A screen of crystals that contain iridium for a chosen density of states near the Fermi level

Among 15 crystals that contain iridium, we look for a density of states near the Fermi level of 1.50 states/eV per atom. A deviation of up to 0.05 states/eV per atom is accepted. Candidates are calculated one by one with vdW-DF-cx, using SIESTA. Before these calculations, the structures had been relaxed with PBEsol. The table below gives the mean atomic mass of all candidates. These values are known beforehand.

| candidate | mean atomic mass (u) |
|---|---|
| VIr (P4/mmm) | 121.6 |
| Co3Ir (R-3m) | 92.3 |
| PtIr (P-3m1) | 193.7 |
| CoIr (R-3m) | 125.6 |
| NiIr2Si6 (I4/mmm) | 68.0 |
| TaCoIr (Imma) | 144.0 |
| NiCuIrRu (F-43m) | 103.9 |
| PtIr (CsCl type) | 193.7 |
| CuIr (P-3m1) | 127.9 |
| Ta3IrSi4 (Pm) | 105.9 |
| RhIr (P-3m1) | 147.6 |
| LiAgIr2O6 (R3) | 59.5 |
| IrRuSiGe (Pmn2_1) | 98.5 |
| AlNiCuIr (P4mm) | 85.4 |
| Al2FeIr (Heusler) | 75.5 |

We use a trend from earlier results. In crystals that contain iridium, the density of states near the Fermi level is mostly higher when the mean atomic mass is higher.

1. For CoIr, the first candidate, the density of states near the Fermi level is 1.39 states/eV per atom.
2. The result is below the target. Next: a crystal with a higher mean atomic mass, namely CuIr (127.9 u). Result: 0.79 states/eV per atom.
3. This is further from the target, not closer. So mean atomic mass does not explain everything. The search continues after CuIr. Since the result is too low, we choose a crystal with a higher mean atomic mass. This is PtIr (P-3m1), at 193.7 u. Its result is 1.47 states/eV per atom.

So the search ends with this crystal, close enough to 1.50 states/eV per atom.